Here we search for the shear strain between [001] and [010] at which the mean nearest-neighbour distance of Mg5ZnO6 (C2/m) equals 2.101 Å to within 0.002 Å, using PET-OMAD-S in UPET. Calculations are only available at the following settings: 0, +1.5, +3 and +4.5 %.

At 0 %, the first run gives 2.105 Å.

A first run at the outermost setting gave a value that was too high. The only way to go from there is toward the other end, so we tried +3 % next and got 2.080 Å.

The results at 0 % and +3 % bracket the target. We pick +1.5 %, between the two, and get 2.095 Å.

No available setting meets the target. The neighbouring settings 0 % and +1.5 % bracket 2.101 Å, yet both miss the tolerance. Of the two, 0 % comes closest at 2.105 Å, and linear interpolation puts the target at about +0.6 %.